We have 13 films with (100) faces that contain phosphorus and want one with an ionisation energy of 4.87 eV, give or take 0.10 eV. The ionisation energy is obtained from PBE calculations in the unnamed code, for one candidate after another. We already have the mean nearest-neighbour distance for each candidate from previous calculations:

| candidate | crystal structure | film | mean nearest-neighbour distance (Å) |
|---|---|---|---|
| Ca4P2O(100) | I4/mmm | 4.5 Å | 2.55 |
| CoP2(100) | P2_1/c | 10.1 Å | 2.18 |
| Al4GaP5(100) | Imm2 | 7.8 Å | 2.35 |
| AlGa4P5(100) | Imm2 | 7.8 Å | 2.35 |
| AlIn2SbP2(100) | Imm2 | 10.5 Å | 2.52 |
| Li3PSe2S2(100) | P-42_1m | 6.2 Å | 2.24 |
| BeCdSn2P4(100) | I-4 | 8.5 Å | 2.35 |
| ScPO4(100) | I-4 | 11.4 Å | 1.61 |
| In5AsP4(100) | Imm2 | 6.4 Å | 2.57 |
| Ga3As2P(100) | Imm2 | 4.0 Å | 2.36 |
| AuPS4(100) | I-4 | 6.6 Å | 2.12 |
| BaCdPF(100) | P4/nmm | 13.1 Å | 2.61 |
| Al9As2PN6(100) | – | 10 Å, P at the surface | 1.97 |

Among films with (100) faces that contain phosphorus, a larger mean nearest-neighbour distance has mostly gone together with a lower ionisation energy in earlier results, and we use this to choose.

We start with Al9As2PN6(100), whose ionisation energy comes out as 5.17 eV. To bring the value down, we pick AuPS4(100), whose mean nearest-neighbour distance of 2.12 Å is larger. This yields 6.20 eV. Here the rule of thumb fails, since AuPS4(100) moves the result away from the target. We bear in mind that the mean nearest-neighbour distance is not all that counts and continue. To bring the value down, we pick AlIn2SbP2(100), whose mean nearest-neighbour distance of 2.52 Å is larger. This yields 4.91 eV. So this crystal is the answer, matching 4.87 eV closely enough.